The aim is to set the pressure so that CoAgO2 (P4/mmm) reaches a Fermi velocity of 2.29 ×10⁵ m/s, to within 0.01 ×10⁵ m/s. Calculations with PBE in Quantum ESPRESSO are used for this. Only a fixed set of settings is allowed: 0, 4, 8 and 16 GPa.

We start at 0 GPa. The result is 2.39 ×10⁵ m/s. The first setting was the outermost one available. Its value was too high. So the remaining choices all lie on one side. We try 8 GPa next and obtain 2.23 ×10⁵ m/s.

A linear estimate from the last two points puts the target near 5.0 GPa. We run at 4 GPa, the closest setting on offer, and get 2.28 ×10⁵ m/s. This meets the target of 2.29 ×10⁵ m/s. We stop here.